# Finding the biaxial strain in the (11-20) plane that gives Li3P (P6_3/mmc) a wanted mean nearest-neighbour distance

We want the mean nearest-neighbour distance of Li3P (P6_3/mmc) to be 2.480 Å, within 0.001 Å, and vary the biaxial strain in the (11-20) plane to get there. The calculations use PBEsol in Quantum ESPRESSO. Only the following settings can be run: 0, +0.5, +1 and +1.5 %.

A first calculation at 0 % gives 2.458 Å. Current value: too low. Because stretching a crystal usually moves its atoms apart, the search moves toward +0.5 %. Result: 2.466 Å. A straight line through the last two runs reaches the target at about +1.37 %. The nearest available setting is +1.5 %, which gives 2.480 Å. That is close enough to the target 2.480 Å, and the search ends after three runs.